Searching crystals of space group Pmmm that contain silver for a given maximum zone-centre phonon frequency without LO shift

Target: a maximum zone-centre phonon frequency without LO shift of 253 cm⁻¹, with a tolerance of 3 cm⁻¹, from a pool of 16 crystals of space group Pmmm that contain silver. We calculate candidates one by one with PET-OMat-S in UPET. For each candidate, the bulk modulus is already known from earlier calculations, as listed here.

| candidate | bulk modulus (GPa) |
|---|---|
| CoAgPdPt | 146.5 |
| CuAgPdSn | 108.9 |
| CuAgAuSn | 88.6 |
| Al4NiCu2Ag | 118.2 |
| GaCu2Ag3Pd2 | 118.7 |
| Fe2CoAg | 110.5 |
| NiAg2Pd | 127.3 |
| GaNi2Cu2Ag3 | 124.4 |
| CoCuAgSn | 115.5 |
| AlAgPtRh | 173.8 |
| CoCuAgPt | 143.9 |
| AlNiAgPt | 159.8 |
| Ce4Cu2AgAu | 65.7 |
| GaFe2Cu2Ag3 | 106.5 |
| NiCuAgSn | 112.8 |
| TaCoAgRu | 201.4 |

For crystals of space group Pmmm that contain silver, earlier results point to a pattern: when the bulk modulus is higher, the maximum zone-centre phonon frequency without LO shift is mostly higher as well. We choose candidates with that in mind.

First up is GaFe2Cu2Ag3, which gives 212 cm⁻¹. Since that is too low, we choose CoCuAgPt, with a higher bulk modulus of 143.9 GPa, and obtain 212 cm⁻¹. That is too low, so the next pick has a higher bulk modulus: AlNiAgPt, at 159.8 GPa. It gives 254 cm⁻¹. That matches the target 253 cm⁻¹ within the tolerance, so this is the crystal we wanted.